Tuning the band gap of NaF (rock salt) by volume per atom

This entry seeks the volume per atom at which NaF (rock salt) has a band gap of 9.22 eV. A deviation of 0.01 eV is accepted. The runs use PBE0 in the unnamed plane-wave code. Each run must use one of the settings 12.123, 12.397, 12.487, 12.541, 12.737 and 13.236 Å³.

Starting at 12.123 Å³ gives a value of 9.40 eV. The opening run used the extreme setting at one end. Its value lay above the target. The remaining candidates all lie on one side of it. Of these, 12.487 Å³ comes next. It yields 9.22 eV. This lies within the tolerance, and the search ends.